**Dependence of the mean nearest-neighbour distance of SrTiAl2O6 (R32) on pressure**

Calculations with PBEsol, carried out in VASP 6.6.1, are used to find the pressure that brings the mean nearest-neighbour distance of SrTiAl2O6 (R32) to 1.8986 Å, within 0.0004 Å. Runs exist for 0, 1.5, 3 and 6 GPa only.

The search begins at 0 GPa, with a result of 1.9070 Å. The value so far is too high. Since pressure usually brings the atoms closer together, the next setting is 1.5 GPa, on the side this points to. It gives 1.9049 Å. Drawing a straight line through the two latest results puts the target near 6.0 GPa. At 6 GPa, the nearest setting, the result is 1.8986 Å. With that, the result lies within the tolerance, and the search stops after three runs.